Ge (diamond): setting the lattice parameter a by pressure

Sought here is the pressure that gives Ge (diamond) a lattice parameter a of 5.668 Å within 0.005 Å. The values come from MACE-MPA-0 in MACE. Runs are possible only at 0, 1, 2 and 4 GPa.

First run: 0 GPa, giving 5.719 Å.

It is known that pressure usually shortens the lattice parameters. With the current value too high, that points to 2 GPa, and the run there gives 5.671 Å.

The target of 5.668 Å is met within the tolerance, and the search is complete after two runs.